For BaSrZrTiO6 (Pmm2), we look for the biaxial strain in the (001) plane that gives a band gap of 2.623 eV, accepting a deviation of 0.010 eV. The runs are done with VASP 6.6.1 at the r2SCAN level. For this question, only the settings 0, +1.5, +3 and +4.5 % are open to us in the runs.

We begin with +3 %, which yields 2.572 eV. The result lies below the target. Since one run gives no direction, we probe at +1.5 % and get 2.628 eV. Since this value is within the tolerance, we stop here, after two runs. Between the runs, an interpolation puts the exact target of 2.623 eV near +1.63 %.